**Screening films with (11-20) faces by surface energy**

Our target is a surface energy of 0.370 J/m², within 0.060 J/m², among 12 films with (11-20) faces. The surface energy is calculated one crystal at a time with MACE-MPA-0+D3(BJ) in MACE 0.3.16.

The table lists the mean nearest-neighbour distance of each candidate, as known from earlier calculations.

| candidate | crystal structure | film | mean nearest-neighbour distance (Å) |
|---|---|---|---|
| Ga4InP5(11-20) | R3m | 5.9 Å | 2.345 |
| ZnCdO2(11-20) | P3m1 | 3.4 Å | 1.958 |
| Cd2TeSe(11-20) | R3m | 4.5 Å | 2.652 |
| LiTaO3(11-20) | R3c | 10.3 Å | 1.902 |
| GaInN2(11-20) | R-3m | 7.8 Å | 2.107 |
| Cd2PCl(11-20) | P3m1 | 6.5 Å | 2.531 |
| LaGaO3(11-20) | R-3c | 5.5 Å | 2.010 |
| ZnSe(11-20) | R3m | 6.0 Å | 2.409 |
| InGaZnO4(11-20) | R3m | 8.4 Å | 1.968 |
| InSb(11-20) | wurtzite | 9.4 Å | 2.825 |
| HfTiSi2C4(11-20) | P3m1 | 4.9 Å | 1.837 |
| Al2GaSb3(11-20) | P3m1 | 6.5 Å | 2.635 |

Among films with (11-20) faces, a larger mean nearest-neighbour distance mostly goes with a lower surface energy, according to earlier results. That helps us pick the next candidate.

First up is InGaZnO4(11-20), with a surface energy of 1.311 J/m². Above the target, so we choose Cd2PCl(11-20), whose mean nearest-neighbour distance of 2.531 Å is larger, and obtain 0.334 J/m². Close enough to 0.370 J/m². This crystal is the one we were after.